The goal is a Debye temperature of 285 K, within 10 K, and the candidates are 13 crystals that contain palladium. Calculations with MACE-MPA-0 in MACE are done for one candidate at a time.

The following table gives the mean atomic mass of every candidate. These values are known beforehand.

```
candidate       structure  mean atomic mass (u)
MnFePdPt             Cmmm                103.07
CoNi3Pd2             Amm2                 74.64
Pd2Si        antifluorite                 80.31
CuAu2Pd3Sn2          Pmm2                126.77
Pd3Pt          Cu3Au type                128.59
In2Ni3Pd            P-6m2                 85.36
Ni3PdSi4               Pm                 49.35
AuPd3SnBi            P3m1                140.65
Pd2Pt3               C2/m                159.62
Ta2AuPd              Pmmm                166.32
PdRh7Mo              Imm2                102.53
MnFePdSi            F-43m                 61.32
PdO2             I4_1/amd                 46.14
```

The selection is guided by a trend seen in earlier results for crystals that contain palladium: a higher mean atomic mass mostly comes with a lower Debye temperature.

We start with MnFePdSi, which gives 354 K.

That is too high. A candidate with a higher mean atomic mass is needed, so In2Ni3Pd (85.36 u) comes next and gives 289 K.

The result lies within the tolerance, which makes this the crystal the search set out to find.